I wanted to know at which biaxial strain in the (110) plane the in-plane stress of CoN (zinc blende) reaches 0.489 GPa, within 0.060 GPa. I answered this with calculations using CHGNet 0.3.0 in the chgnet package. Calculations are possible at -2, -1, +1 and +2 % only, and at no other setting.

At −2 %, the first run gives −0.638 GPa.

So far the value is too low. Since more stretching needs more tensile stress, I moved to +1 %, which gives 0.070 GPa.

The linear estimate from the last two runs is about +2.8 %. I used +2 %, the nearest setting available, and it gives 0.514 GPa.

I accepted this value, since it lies within the tolerance, and made no further runs.